The aim of this part of the work was to locate the pressure for which the volume per atom of TiNiGe (Pnma) equals 13.1 Å³ within a tolerance of 0.1 Å³. The calculations were carried out with r2SCAN in VASP. Since runs are possible only at 0, 3, 6 and 9 GPa, the answer is restricted to these values.

Starting at 0 GPa, we obtain 13.7 Å³.

It is known that pressure lowers the volume per atom. As the current result was too high, this pointed to 3 GPa as the next setting, and the run there gave 13.5 Å³.

The straight line defined by the last two results crosses the target at approximately 9.0 GPa, so the next run was made at 9 GPa, the nearest available setting. It yields 13.1 Å³.

At 9 GPa, the value of 13.1 Å³ meets the target of 13.1 Å³, after three runs in total.

A complete record of the runs discussed above is given in the table that follows, in the order of their execution.

```
pressure (GPa)  volume per atom (Å³)
0                               13.7
3                               13.5
9                               13.1
```